Selecting from crystals of three elements by formation energy

Task: among 13 crystals of three elements, identify one whose formation energy is -0.6171 eV/atom to within 0.1000 eV/atom. The formation energy is obtained with PBEsol calculations in VASP 6.6.1, one crystal at a time.

Earlier calculations give the mean nearest-neighbour distance of each candidate, listed below.

```
candidate  structure  mean nearest-neighbour distance (Å)
In3AgAu2         R3m                               2.7552
FeCo3S8          R-3                               2.2067
Cu5AgSn2          Pm                               2.6172
MnFeRh2       P4/mmm                               2.5613
ZrGe2O6         C222                               1.7628
TaNbSb4         P2/m                               2.8398
SrZrO3        I4/mcm                               2.1871
Ga3AlAs4        Pmm2                               2.4518
NaYF4           R-3m                               2.2475
WMoN2           C2/m                               2.1578
Sn6BiAs          R3m                               2.8931
ThCs2F6        P-62m                               2.4746
SiSn4Pb3          Cm                               2.7668
```

Among crystals of three elements, a larger mean nearest-neighbour distance has mostly gone with a higher formation energy in earlier results, and we use this to choose.

We begin with SiSn4Pb3, which gives 0.2169 eV/atom.

The result is too high, so a crystal with a smaller mean nearest-neighbour distance comes next: MnFeRh2, with a mean nearest-neighbour distance of 2.5613 Å. It gives -0.0363 eV/atom.

Linearly, the target corresponds to a mean nearest-neighbour distance of about 2.0899 Å. Among the remaining crystals, WMoN2, with 2.1578 Å, is nearest. It gives -0.5265 eV/atom.

That is close enough to the target, so this crystal is the answer.